### Finding the share of In replaced by Al at which InSe (P6_3/mmc) reaches a wanted density

At which share of In replaced by Al does the density of InSe (P6_3/mmc) reach 3.50 g/cm³, within 0.09 g/cm³? We answer this with r2SCAN+D3(BJ) calculations in VASP. Runs can be performed at 0, 12.5, 62.5, 75 and 100 %, but not at any intermediate setting.

The first calculation, at 75 %, yields 4.09 g/cm³. Too high so far. To see which way to move, we add a run at 62.5 %, giving 4.35 g/cm³. The result went the wrong way, so the next run is at 100 %. It gives 3.53 g/cm³. That result meets the target of 3.50 g/cm³ within the tolerance, and we stop after three runs.